For GaInAsP (Cm), the share of As replaced by Sb is varied until the lattice parameter b comes within 0.0070 Å of 4.2006 Å. All runs use PBEsol in VASP 6.6.1. Runs are available only at 0, 33.3, 66.7 and 100 %.

At 66.7 %, the first result is 4.1562 Å.
The result is too low. With only one point, the direction is unknown. A second run at 33.3 % gives 4.1009 Å.
By a straight line through the last two results, the target lies at about 94 %. 100 % is the nearest setting that can be used. It gives 4.2008 Å.
The result meets the target within the tolerance. No further runs are needed.